# How the biaxial strain in the (11-20) plane can bring GaN (wurtzite) to a wanted minimum direct gap

This part of the report searches for the biaxial strain in the (11-20) plane that gives GaN (wurtzite) a minimum direct gap of 1.36 eV, within 0.03 eV, based on calculations with PBEsol in Quantum ESPRESSO 7.5. Only the settings -1.5, 0, +1.5 and +3 % were available for the runs.

The first run, at 0 %, gives 1.90 eV. Since the value is too high and a single run cannot tell which direction to move in, a second run at +3 % was needed, and it gives 1.37 eV. With 1.37 eV at +3 %, the target of 1.36 eV is met, and the search was completed in two runs.